The aim is a density of 4.030 g/cm³ for CoCu2SiS4 (I-42m), within 0.004 g/cm³, by changing the biaxial strain in the (001) plane. Each setting was calculated with r2SCAN, using VASP. Keep in mind that we can only run the calculations at -0.8, 0, +0.8 and +1.6 %, so the answer has to be one of those settings.

The first run, at 0 %, gives 4.054 g/cm³. The current result is too high, and stretching a crystal usually lowers its density. Putting those two together, the next setting to try was +1.6 %. It gave 4.002 g/cm³. A linear estimate from the last two runs suggests +0.74 %. I ran the nearest available setting, +0.8 %, and got 4.028 g/cm³. That is within the tolerance, so the search stops here.

Below are all the runs described above, listed in the order I made them.

```
strain (%)  density (g/cm³)
0                     4.054
1.6                   4.002
0.8                   4.028
```